## Finding the strain along [001] under uniaxial stress that gives InAs (zinc blende) the wanted volume per atom

Calculations with the unnamed plane-wave code at the r2SCAN level are employed to determine the strain along [001] under uniaxial stress at which the volume per atom of InAs (zinc blende) equals 28.58 Å³ within 0.02 Å³. Only the settings -2, -1, 0, +1 and +2 % are accessible to the calculations, which restricts the comparison to these points.

At −1 %, the initial calculation yields 28.41 Å³. The result so far was too low, and since stretching a crystal usually gives it more volume, the next run used +1 %, which gave 28.58 Å³. This lies within the tolerance, and the search ended there.